This search aims to identify, among 10 crystals of four elements, one whose formation energy equals -0.56 eV/atom within 0.10 eV/atom. The formation energy of each candidate is computed individually with r2SCAN in the unnamed plane-wave code. Earlier calculations provide the volume per atom for every candidate. These values are given in the following table.

\begin{tabular}{lrr}
\hline
candidate & structure & volume per atom (Å³) \\
\hline
HgPtTeSe & P4/mmm & 22.4 \\
FeCoRuGe & F-43m & 12.5 \\
Na2TaAsO6 & R-3 & 10.5 \\
AlGaAg2S4 & I-4 & 21.4 \\
KLaRuO4 & I4mm & 13.5 \\
Ba2SrV3O9 & P-3m1 & 11.9 \\
AlGa4As2P3 & R3m & 21.3 \\
GaAg2BTe4 & I-4 & 27.5 \\
Sr2ScNbO6 & Fm-3m & 13.3 \\
SiSnN2O & Cc & 14.9 \\
\hline
\end{tabular}

For crystals of four elements, the formation energy is mostly higher where the volume per atom is larger, according to earlier results. This relation informs the selection. Beginning with Ba2SrV3O9, the calculation yields a formation energy of -2.98 eV/atom. Because the result lies below the target, the choice falls on a crystal with a larger volume per atom, namely HgPtTeSe (22.4 Å³). The calculated value is -0.04 eV/atom. A straight line through the last two results puts the target at a volume per atom of about 20.5 Å³. Of the remaining candidates, AlGa4As2P3 comes closest (21.3 Å³), and it gives -0.53 eV/atom. This crystal is therefore the one sought, and the search ends here.